### Which biaxial strain in the (0001) plane gives SiO2 (P3_221) the wanted maximum zone-centre phonon frequency without LO shift

I want to know at which biaxial strain in the (0001) plane the maximum zone-centre phonon frequency without LO shift of SiO2 (P3_221) reaches 1145.2 cm⁻¹, within 0.8 cm⁻¹. I answer this with PBEsol calculations in Quantum ESPRESSO. The available runs cover -2.4, -1.2, 0, +1.2 and +2.4 % and nothing in between.

My first calculation is at +2.4 %. It gives 1146.9 cm⁻¹.

My first run used a setting at one end of the available range, and the value came out too high. That left only the settings on one side. I ran +1.2 % next, and it gave 1142.9 cm⁻¹.

This search has no successful setting. Between the neighbouring settings +1.2 % and +2.4 % the result passes the target of 1145.2 cm⁻¹, but neither run lands within the tolerance. I record +2.4 %, at 1146.9 cm⁻¹, as the closest. A straight line between the two results crosses the target at about +1.9 %.